At which strain along [001] under uniaxial stress does the uniaxial stress of AgPtMo2 (Pmm2) reach -1.85 GPa, within 0.20 GPa? Calculations with EAM in LAMMPS are used to find out. The available settings are limited to -2, -1, +1 and +2 %.

We start at -1 %, which gives -1.18 GPa.

So far the result is too high, and more stretching needs more tensile stress. That points to -2 %, and the run there gives -2.31 GPa.

This one has no exact answer. -2 % and -1 % sit next to each other and their results enclose -1.85 GPa, but both are outside the tolerance. -2 % gives the closest value, -2.31 GPa. Drawing a straight line between the two results, the target would be reached at around -1.6 %.